We searched for the pressure that brought the band gap of ScInO3 (R3c) to 2.73 eV, within 0.02 eV, using PBEsol calculations performed with CP2K. The grid of settings comprised 0, 3, 6, 9 and 12 GPa only.

The first run, at 0 GPa, gave 2.65 eV.

The starting run was made at the end of the available range, and its value was too low. Only settings on one side were left, and 6 GPa was tried next. It gave 2.82 eV.

A linear estimate from the last two runs placed the target near 2.8 GPa, so the next run was made at 3 GPa, the closest available setting. It gave 2.74 eV.

The search was thus concluded at 3 GPa, with a value of 2.74 eV after three runs.